# Screening crystals that contain oxygen by band gap

This section looks for a band gap of 1.4 eV among 11 crystals that contain oxygen, with a tolerance of 0.1 eV. Calculations use PBE+D3 in CP2K 2026.2 and are done one by one. Structures were taken from an earlier relaxation with PBEsol.

We already have the mean atomic mass for every candidate, as follows.

```
candidate           mean atomic mass (u)
K2PbO3 (Cmcm)                      55.57
MgZn3O4 (I-42m)                    35.56
Sr2Ga2HgO6 (R-3m)                  55.57
BaSnO3 (Imma)                      60.81
SiGe3O8 (C2/m)                     31.16
LaBiSe2O (P4/nmm)                 104.37
SiGeN2O (P2_1)                     28.95
AlInO3 (R3c)                       37.96
GeSnO4 (Cmmm)                      42.56
Ba2SnPbO6 (P4/mmm)                 69.66
AlBiO3 (R3c)                       56.79
```

For crystals that contain oxygen, a higher mean atomic mass mostly goes with a smaller band gap. The choice of candidate follows this. First candidate: Sr2Ga2HgO6. Result: 0.7 eV. Too low. Next is GeSnO4, whose mean atomic mass is lower at 42.56 u. The result is 1.0 eV. This is too low. A crystal with a lower mean atomic mass is next: MgZn3O4, with 35.56 u. It gives 1.4 eV. This is the crystal sought. The search ends after three runs.